### Adjusting biaxial strain in the (0001) plane to reach a target volume per atom in GaIn3Se3S (P3m1)

Calculations at the PBE+D3(BJ) level in VASP are used here to find at which biaxial strain in the (0001) plane the volume per atom of GaIn3Se3S (P3m1) equals 26.37 Å³, within 0.04 Å³. At present, the calculations can be carried out at -2.4, -1.6, -0.8 and 0 % only.

A first run at -0.8 % comes out at 26.95 Å³. So far the result is too high. It is known that stretching a crystal usually gives it more volume. Following this, the search moves to -1.6 % and obtains 26.67 Å³. Using a straight line through the two latest results gives about -2.46 %, and the run at -2.4 %, the nearest setting, gives 26.37 Å³. Here the result falls within the tolerance around the target 26.37 Å³, and the search ends.